Which strain along [100] under uniaxial stress gives ZrSi2O6 (C2) an effective electron mass of 0.71 mₑ, allowing 0.01 mₑ? The answer comes from calculations with PBE, run in ABINIT. Runs can only be done at -2, -1, 0, +1 and +2 %. Nothing in between is available.

A first run at 0 % gives a value of 0.64 mₑ. This is too low, and a single run does not show which way to go. A second run at +1 % gives 0.67 mₑ. From a linear estimate through the last two points, the target lies near +2.3 %. The closest available setting, +2 %, yields 0.71 mₑ. This meets the tolerance, which ends the search after three runs.